The maximum zone-centre phonon frequency without LO shift of ScBiTeO2 (I4mm) is to be brought to 491.2 cm⁻¹, within 2.0 cm⁻¹, by adjusting the biaxial strain in the (110) plane. Each run is a PBEsol calculation in VASP 6.6.1. The available runs are limited to the settings -3, -2, -1 and 0 %.

The first calculation, at 0 %, yields 475.6 cm⁻¹. The search began at the end of the range. That first value was too low. So the remaining settings all lie on one side. Next comes -2 %, which gives 507.1 cm⁻¹. From the last two runs, a linear estimate puts the target at about -1.0 %. At -1 %, the nearest setting to this, the result is 491.4 cm⁻¹. The result meets the target within the tolerance, and the search stops here, after three runs.